### Searching crystals that contain titanium for a chosen formation energy

The goal here is to find, among 8 crystals that contain titanium, a crystal with a formation energy of -0.6441 eV/atom, within 0.0700 eV/atom. Each candidate is calculated separately with PBEsol in VASP 6.6.1. Before the search begins, the mean atomic mass is known for every candidate. The table lists these values.

| candidate | mean atomic mass (u) |
|---|---|
| TiSi2 (Fddd) | 34.68 |
| TiFe2Co2Ni7 (P-4m2) | 57.36 |
| Ti2Ga (P6_3/mmc) | 55.15 |
| Mg2TiSiO6 (R-3) | 22.06 |
| HfTiGe (R3m) | 99.66 |
| TiNb2Si6 (C222) | 44.69 |
| Ti3W2MoSi3 (I4mm) | 76.83 |
| ZrHf2TiO2 (C2/m) | 88.01 |

Earlier results for crystals that contain titanium show that those with a higher mean atomic mass mostly have a higher formation energy. We use this to guide the choice of the next candidate. The search starts with Ti2Ga, which gives -0.4457 eV/atom. Since the result is above the target, we look for a lower mean atomic mass. TiNb2Si6, at 44.69 u, gives -0.6745 eV/atom. This result meets the tolerance, so this crystal is the one we wanted.